TaTe2 (single layer): vary biaxial strain in its plane until the density of states near the Fermi level is 0.903 states/eV per atom (tolerance 0.002 states/eV per atom). Calculated with PBE using FLEUR. Before the runs, all structures had been relaxed with LDA. Runs are available only at 0, +1.5, +3 and +4.5 %.

Run 1, at 0 %: 1.016 states/eV per atom. Result of the first run is above the target. That run already sat at the limit of the range, so the search can only move one way. +3 % gives 0.908 states/eV per atom. Right direction, not far enough. Next at +4.5 %: 0.904 states/eV per atom. That meets the tolerance. No further runs needed.